# Adjustment of thickness of a film with (111) faces to reach a set minimum direct gap for Ba2Si (antifluorite)

The question was at which thickness of a film with (111) faces the minimum direct gap of Ba2Si (antifluorite) would be 0.91 eV, with a tolerance of 0.01 eV. It was answered by runs with PBEsol in SIESTA. Only the settings 4.6, 9.3, 13.9 and 18.5 Å were open to calculation.

The run at 13.9 Å came first and gave 0.93 eV. The result exceeded the target, but one run alone did not indicate the direction. A second run at 9.3 Å gave 0.94 eV.

The last step had gone the wrong way, so the next run was made on the other side, at 18.5 Å. It gave 0.91 eV. With this value inside the tolerance, the search was complete after three runs.